**Finding the biaxial strain in the (001) plane that gives Hf3Ti5N8 (P2/m) a chosen mean nearest-neighbour distance**

At which biaxial strain in the (001) plane does the mean nearest-neighbour distance of Hf3Ti5N8 (P2/m) reach 2.159 Å, within 0.001 Å? Calculations with r2SCAN in VASP 6.6.1 answer this. The possible settings are 0, +1, +2 and +3 %. Values between them were not calculated.

The search starts at 0 %. This gives 2.150 Å. So far the value was too low. The search moved to +2 % because stretching a crystal usually moves its atoms apart. This run gave 2.168 Å. A linear estimate from the last two runs puts the target near +1.0 %. The closest setting is +1 %, which gives 2.159 Å. The value is within the tolerance of the target, so the search stopped.